Which of the crystals of four elements has the wanted Young's modulus

Which of the 13 crystals of four elements has a Young's modulus of 227 GPa, within 8 GPa? We calculate the Young's modulus of one candidate after another with SevenNet-l3i5 in SevenNet 0.13.0. We begin from the volumes per atom obtained in earlier calculations, shown for each candidate in the table that follows.

| candidate | structure | volume per atom (Å³) |
|---|---|---|
| Y3GaInN5 | R3m | 13.423 |
| AlGa2InSe6 | Cm | 26.654 |
| Ti3CoPd2Ge3 | Amm2 | 15.102 |
| Ba2HfPbO6 | I4/m | 15.592 |
| CoNiPtRu3 | P4mm | 13.370 |
| Ca2HfRuO6 | C2/m | 12.459 |
| ZrNb3C2N2 | P-3m1 | 11.545 |
| Ta4Ru2C3N3 | P-62m | 11.031 |
| MgZn3Ge4O12 | C2 | 12.311 |
| LiDy4MnCd2 | R-3m | 25.508 |
| Ti3Mo3Si2C4 | P3m1 | 12.075 |
| Li2VSeS | Cmm2 | 19.165 |
| Al7Co4NiPt2 | Pm | 12.576 |

To decide which candidate to try, we rely on earlier results for crystals of four elements, in which those with a larger volume per atom mostly have a lower Young's modulus.

For the first candidate, MgZn3Ge4O12, the calculation gives 87 GPa. That is too low, so the next candidate should have a smaller volume per atom: Ta4Ru2C3N3, with 11.031 Å³, which gives 226 GPa. This is the crystal we were looking for, so the search ends here after two runs.